Which of 12 crystals that contain hafnium has a formation energy of -1.158 eV/atom, within 0.100 eV/atom? We calculate the formation energy for one candidate at a time, with PBE in CP2K.

For all candidates the mean atomic mass is known in advance. Here it is:

| candidate | mean atomic mass (u) |
|---|---|
| HfSi4Ge6Sn (C222) | 70 |
| Hf2RuN3 (I4/mmm) | 83 |
| Zr4Hf3In (Pmm2) | 127 |
| ZrHfTiGeO8 (I-4) | 43 |
| ZrHf3Si4 (Pmm2) | 92 |
| KLaHf2O6 (Amm2) | 63 |
| Hf3GeO8 (P-4m2) | 61 |
| Zr2HfTiO8 (Immm) | 45 |
| Sr2ZrHfO6 (Pmma) | 54 |
| Ba3ZrHf2O9 (P4/mmm) | 67 |
| BaSrHfPbO6 (Pmm2) | 71 |
| Hf2Nb2WN5 (Immm) | 80 |

The choice follows a trend from earlier results for crystals that contain hafnium: a higher mean atomic mass mostly comes with a higher formation energy.

The first candidate is ZrHfTiGeO8. Its formation energy comes out as -2.902 eV/atom.

The value falls short. We choose BaSrHfPbO6, whose mean atomic mass of 71 u is higher. The calculation yields -2.513 eV/atom.

We need a higher value, so we move to a higher mean atomic mass. Hf2RuN3 has 83 u and gives -1.207 eV/atom.

The answer is Hf2RuN3. It gives -1.207 eV/atom, after three runs in total.